Finding a crystal with a chosen formation energy among crystals of space group Amm2

Our goal is a crystal with a formation energy of −1.174 eV/atom, within 0.100 eV/atom, chosen from 12 crystals of space group Amm2. The calculations use PBE in CP2K 2026.2, and we run them for one candidate at a time. Before we start, it helps to look at the known mean atomic mass of each candidate, listed below.

| candidate | mean atomic mass (u) |
|---|---|
| PtWSi | 135.7 |
| Ca3Ti2SnO9 | 31.9 |
| AlIn3Sb4 | 107.3 |
| Ca2AuGe | 87.4 |
| Ti3Co2PtSi2Ge | 65.0 |
| Sc3Hf3FeTe2 | 109.0 |
| TiNbSi4 | 42.2 |
| Hf3WO8 | 70.6 |
| TiPbSO2 | 63.8 |
| NiPdSi | 64.4 |
| Ba4Nb2AlFeO12 | 50.5 |
| CrMoTeO9 | 35.0 |

Earlier calculations on crystals of space group Amm2 show a trend that guides our choice: crystals of this kind with a higher mean atomic mass mostly have a higher formation energy.

To begin, we calculate TiNbSi4 and obtain a formation energy of −0.488 eV/atom. Since the value exceeds the target, the next candidate should have a lower mean atomic mass. The calculation for Ca3Ti2SnO9, whose mean atomic mass is 31.9 u, gives −2.740 eV/atom. From a straight line through the two most recent results, we aim for a mean atomic mass of about 39.1 u. The nearest candidate left is CrMoTeO9, at 35.0 u, and the calculation gives −1.117 eV/atom. Because this result is within the tolerance, this crystal is the one we were looking for.